Calculations with r2SCAN+D4 in the unnamed plane-wave code search 15 crystals of two elements for a volume per atom of 28.12 Å³, within 1.00 Å³, one candidate at a time.

The known mean atomic mass of the candidates is collected in the following table.

```
candidate,structure,mean atomic mass (u)
SiC,zinc blende,20
LiF,wurtzite,13
TiO2,I4_1/amd,27
RbBr,rock salt,83
Li2S,antifluorite,15
TaN,rock salt,97
SnS2,CdI2 type,61
TcN2,fluorite,42
Cu2O,Pn-3m,48
CdTe,rock salt,120
PbS,rock salt,120
La2O3,P-3m1,65
HfO2,fluorite,70
PbSe,rock salt,143
PbTe,rock salt,167
```

Among crystals of two elements, a higher mean atomic mass mostly goes with a larger volume per atom, as earlier results show. The search uses this to pick candidates.

For the first candidate, La2O3, the calculation gives 16.30 Å³. Since the value is too low, the search moves to CdTe, whose mean atomic mass is higher at 120 u. Its result is 27.77 Å³. The search therefore ends with this crystal, after two runs.